## Biaxial strain in the (0001) plane as a route to a target strain normal to the plane in Al3In4As4P3 (R3m)

At which biaxial strain in the (0001) plane does the strain normal to the plane of Al3In4As4P3 (R3m) reach -0.47 %, within 0.06 %? Calculations with PBEsol in VASP 6.6.1 answer this. Runs could be performed at -1, -0.5, +0.5 and +1 % and at no other settings.

To begin with, a run at -0.5 % gives 0.29 %.

The value so far was too high. Since a crystal that is stretched in a plane usually gets thinner across it, the next run moved to +0.5 %, which gave -0.29 %.

Drawing a straight line through the last two results puts the target near +0.81 %, so the next run is at +1 %, the closest setting available. It gives -0.57 %.

The search therefore ends without a match. Its closest result is -0.57 %, obtained with +1 %. The target of -0.47 % lies between the results for +0.5 % and +1 %, and a straight line through them would reach it at roughly +0.82 %.

For reference, the following table gathers every run described above in the sequence in which it was made.

| strain (%) | normal strain (%) |
|---|---|
| -0.5 | 0.29 |
| 0.5 | -0.29 |
| 1 | -0.57 |